At which share of N replaced by P does the maximum zone-centre vibration frequency of BN (wurtzite) come to 992 cm⁻¹, within 50 cm⁻¹? Calculations with MACE-MPA-0 in MACE 0.3.16 are used to answer this. Runs can be performed at 0, 25, 50 and 100 %, and at no other setting.

At 0 %, the first run yields 1117 cm⁻¹. The first run used the extreme setting at one end of the available range, and its value was already too high. Only settings on one side of it could therefore bring the value down, and the next run used 50 %, which gave 654 cm⁻¹. From a straight line through the two latest runs, the target lies at about 13 %. The nearest setting available is 25 %. It gives 847 cm⁻¹. Neither 0 % nor 25 % gives a result within the tolerance of the target value, although the target of 992 cm⁻¹ lies between their results and no setting lies between them. The best available result is 1117 cm⁻¹, at 0 %. By linear interpolation, the target would be reached near 12 %.